**The band gap of WMo3S8 (Imm2) as a function of strain along [100] under uniaxial stress**

My aim in this section is to find the strain along [100] under uniaxial stress at which WMo3S8 (Imm2) attains a band gap of 1.456 eV, to within 0.010 eV. The calculations were done with GFN1-xTB, using tblite 0.8.0. The crystal structures used here had previously been relaxed with PBE+D3(BJ). The available data are limited to the settings -1.5, -0.75, 0, +0.75 and +1.5 %.

At 0 %, the starting point, the result is 1.514 eV.

That is too high, but from one point alone I cannot tell which direction lowers it. I therefore tried −0.75 % and obtained 1.558 eV.

From the last two runs, a linear estimate puts the target at roughly +0.99 %. At +0.75 %, the nearest available setting, the result is 1.452 eV.

This meets the target of 1.456 eV within the tolerance, which concludes the search.